The task is to find the pressure at which the minimum direct gap of SrTiN2 (P4/nmm) reaches 1.137 eV, within 0.009 eV. This is determined by calculations with r2SCAN in Quantum ESPRESSO. The input structures were relaxed with PBEsol prior to this work. Permitted settings for the runs: 0, 5, 10, 15 and 20 GPa.

The first run, at 0 GPa, gives 1.165 eV. The first run used a setting at one end of the range, and its result was too high. Only settings on one side of it remain, so 10 GPa is run next. It gives 1.075 eV. The linear estimate is 3.1 GPa. The next run is therefore at 5 GPa, and it gives 1.119 eV. The target of 1.137 eV falls between the results for 0 GPa and 5 GPa, which are neighbouring settings, but neither result is within the tolerance. No available setting meets the target. The nearest result is 1.119 eV, from 5 GPa. A straight line between the two results gives 1.137 eV at about 3.0 GPa.